Nb2WMoS8 (single layer): setting the mean nearest-neighbour distance by biaxial strain in its plane

For Nb2WMoS8 (single layer), the question is which biaxial strain in its plane gives a mean nearest-neighbour distance of 2.418 Å, to within 0.001 Å. It is answered with GFN1-xTB calculations in tblite. Only the following settings can be calculated: -1, -0.5, 0, +0.5 and +1 %.

The first run, at 0 %, gives 2.425 Å.

-1 % is chosen next because the value is too high and stretching a crystal usually moves its atoms apart. It gives 2.418 Å.

The result is close enough to the target, and no further runs are needed.